For ZnTe (zinc blende), the aim is to locate the shear strain between [110] and [001] at which the minimum direct gap equals 1.018 eV within 0.006 eV. The runs below were done with PBEsol in Elk. All structures were first relaxed with HSE06, and the properties were then calculated on those geometries. Calculations for this entry are available only at 0, +1.2, +2.4 and +3.6 %.

The search begins at 0 %, where the result is 1.056 eV.

Too high at the extreme setting, so the next run moves inward. At +2.4 % the result is 0.981 eV.

By a linear estimate from the last two runs, the target should lie near +1.2 %. Using the closest available setting, +1.2 %, gives 1.019 eV.

This result lies within the tolerance, and the search ends.